Using PET-MAD-S 1.6 in UPET 0.3.1, runs at several settings of the biaxial strain in the (0001) plane are made until the volume per atom of Zn3HgTe2S2 (P3m1) lies within 0.1 Å³ of 24.6 Å³. The available settings are limited to -3, -2, -1 and 0 %.

We start at 0 %, which gives 25.6 Å³.
It is known that stretching a crystal usually gives it more volume. With the value so far too high, the search moves to -1 %, which yields 25.2 Å³.
The last step went in the right direction but not far enough, so the next run is at -2 %. It gives 24.9 Å³.
A straight line through the two latest runs meets the target at roughly -3.0 %. The next run is therefore at -3 %, the nearest available setting, giving 24.6 Å³.
The target value 24.6 Å³ is reached within the tolerance, which ends the search.